# MgSnO3 (R-3): which thickness of a film with (0001) faces gave the band gap we were after

We used VASP with PBE to work out which thickness of a film with (0001) faces gave MgSnO3 (R-3) a band gap of 2.863 eV, allowing 0.020 eV either way. Only the settings 4.8, 9.5, 14.3 and 19 Å are admissible for the calculations.

We opened with a run at 19 Å. It returned 2.682 eV. That first run, at the outermost setting, gave a value that was too low. Nothing lay past it, so we went the other way to 14.3 Å, and the result was 2.751 eV. The last change helped but fell short, so the next run went further, at 9.5 Å, and gave 2.876 eV. That landed within the tolerance, which ended the search.